Locating a wanted band gap among crystals that contain sodium

Among 12 crystals that contain sodium, one with a band gap of 4.20 eV within 0.20 eV is the goal. We compute the band gap candidate by candidate with LDA in FLEUR. The crystal structures rest on a relaxation with PBEsol, carried out before the present calculations. We already know the mean atomic mass of every candidate and list it below.

```
candidate             mean atomic mass (u)
Na6BiP (P-6m2)                          47
NaBr (rock salt)                        51
NaLi5As2 (P3m1)                         26
NaLiMo2O4 (C2/m)                        36
NaCuS (P4/nmm)                          40
Na3Bi (P6_3/mmc)                        69
NaBH4 (F-43m)                            6
Na2Te (antifluorite)                    58
K2NaScF6 (Fm-3m)                        26
NaCuSe (P4/nmm)                         55
Na2O (antifluorite)                     21
Na4MgCdCl8 (P2/m)                       37
```

For crystals that contain sodium, earlier results link a higher mean atomic mass to a smaller band gap in most cases, and the search relies on this link.

A calculation for Na3Bi, the first candidate, yields 0.00 eV. The value lies below the target, and NaCuS, with a lower mean atomic mass of 40 u, comes next. The calculation yields 0.27 eV. To raise the result, the next candidate is Na2O, whose mean atomic mass of 21 u is lower. It gives 1.93 eV. Too low, so we pick a crystal with a lower mean atomic mass. The choice is NaBH4, at 6 u, which gives 6.05 eV. The search finds no crystal that meets the target. Its rule and the data collected so far limit the mean atomic mass of the wanted crystal to the range from 6 u to 21 u, but the list of untried candidates contains none in that range. NaBH4 gives the nearest value, 6.05 eV.